The target is a volume per atom of 26.463 Å³ for ScCuTe2 (P3m1), with a tolerance of 0.020 Å³. The setting varied is the strain along [11-20] under uniaxial stress. Each run uses PBE in VASP. Calculations could be carried out at -2, -1, 0, +1 and +2 % and at no other settings.

The starting point is 0 %. It gives 26.380 Å³. The value obtained so far is too low. Since stretching a crystal usually gives it more volume, the search moves to +2 %. This run gives 26.566 Å³.

A linear estimate from the last two points puts the target near +0.9 %. We run at +1 %, the closest setting available. The result is 26.474 Å³. The target is reached at +1 %, with 26.474 Å³. In total, three runs were made.